Among 10 crystals that contain carbon, the aim was to find one with an elastic constant C44 of 133 GPa within 7 GPa. The elastic constant C44 was calculated for one candidate at a time with MACE-MPA-0 in MACE 0.3.16.

Values of the formation energy from earlier calculations are given for all candidates in the table that follows.

```
candidate           formation energy (eV/atom)
TiVCN (P3m1)                            -0.988
Si5SnPbC5 (P3m1)                         0.171
HfTa2C3 (I4/mmm)                        -0.805
Hf3MoC2N2 (P4mm)                        -1.090
NbGaC2 (R3m)                             0.369
Ta5Nb3C8 (R-3m)                         -0.607
Si5GeC4 (I-4m2)                         -0.083
V4ZnC3 (P6_3/mmc)                       -0.472
Al2Co6C (P4/mmm)                        -0.234
Mn6InGeC2 (P4/mmm)                      -0.106
```

Earlier results for crystals that contain carbon showed that those with a higher formation energy mostly had a lower elastic constant C44. This guided the choice of candidates. The initial candidate, HfTa2C3, gave an elastic constant C44 of 207 GPa. Since the value exceeded the target, the next candidate had a higher formation energy. This was Al2Co6C (-0.234 eV/atom), which gave 107 GPa. According to a linear estimate, the target corresponded to a formation energy of about -0.382 eV/atom. The next candidate was V4ZnC3 (-0.472 eV/atom), which gave 131 GPa. This matched the target of 133 GPa within the tolerance, so this crystal was the one being looked for.